The goal is a density of 5.315 g/cm³ for Ge3Sn (P-4m2), within 0.020 g/cm³. The setting varied is the biaxial strain in the (100) plane. Calculations use PBE in GPAW. Calculations are restricted to the settings -2, -1, 0, +1 and +2 %.

Run one uses 0 %. It yields 5.198 g/cm³. The value so far is too low. Since stretching a crystal usually lowers its density, the next setting is taken from the side this points to. That setting is −2 %. It gives 5.348 g/cm³. One result at −2 % and one at 0 % lie on either side of the target. A run at −1 % falls between these settings. Its result is 5.272 g/cm³. The results for the neighbouring settings −2 % and −1 % enclose the target of 5.315 g/cm³. Both lie outside the tolerance. The workflow reports −2 % as the closest, with 5.348 g/cm³. A straight line through the two results crosses the target at about −1.6 %.